## Screening crystals of space group P3m1 that contain arsenic for a target lattice parameter a

The question is which of 11 crystals of space group P3m1 that contain arsenic has a lattice parameter a of 4.359 Å, within 0.030 Å. The lattice parameter a is calculated one candidate at a time with optB88-vdW in VASP. For every candidate, the mean atomic mass is known in advance. It is listed below.

| candidate | mean atomic mass (u) |
|---|---|
| Al2SbAs | 63 |
| Al2GaAs2P | 51 |
| Al2InAsP2 | 51 |
| Al3Ga3SbAs5 | 66 |
| Al2InAsN2 | 45 |
| GaInSbAs | 95 |
| Ga2InSbAs2 | 88 |
| Ga2InAs2P | 73 |
| GaIn2As2P | 80 |
| ZrAsBr | 82 |
| GaB2As2P | 45 |

For crystals of space group P3m1 that contain arsenic, earlier results link the mean atomic mass and the lattice parameter a. Where the mean atomic mass is higher, the lattice parameter a is mostly larger. This guides the selection.

1. Candidate one is Al2SbAs. Its calculated lattice parameter a is 4.210 Å.
2. This is too low. A crystal with a higher mean atomic mass is next: Ga2InAs2P, with 73 u. It gives 4.102 Å.
3. For Ga2InAs2P, the result went the wrong way. The mean atomic mass alone does not determine the outcome. Since the result falls short of the target, we moved to a higher mean atomic mass and calculated Ga2InSbAs2 (88 u), obtaining 4.277 Å.
4. The target is estimated at a mean atomic mass of about 95 u by a straight line through the last two points, and GaInSbAs, with 95 u, is the closest remaining choice. It gives 4.361 Å.

This crystal meets the requirement. The search ends after four runs.